# Determination of the pressure at which InSe (P6_3/mmc) attains a target lattice parameter c

Calculations with PBE+D3(BJ) in VASP 6.6.1 were used to find the pressure that brings the lattice parameter c of InSe (P6_3/mmc) to 16.7814 Å within 0.0200 Å. Calculations are available only at 0, 0.5, 1, 1.5 and 2 GPa.

Starting at 0.5 GPa, the calculation gives 16.6151 Å.
Because pressure usually shortens the lattice parameters and the present value is too low, setting 0 GPa was taken next. It gave 16.7734 Å.
This is within the tolerance, and the search ends after two runs.